For ZrSnSe2S2 (single layer), we want a mean nearest-neighbour distance of 2.6251 Å (within 0.0007 Å) and ask which biaxial strain in its plane gives it. Calculations with PBE in the unnamed code were used to find out. The calculations could be done at -1, -0.5, 0, +0.5 and +1 % only.

The run at +1 % comes out at 2.6396 Å. Since stretching a crystal usually moves its atoms apart and our value was too high, it made sense to try +0.5 % next. That run gave 2.6358 Å.

From a straight line through the last two runs we expect the target at about -0.91 %. The nearest setting is -1 %, giving 2.6250 Å. That is within the tolerance, so the search stops here.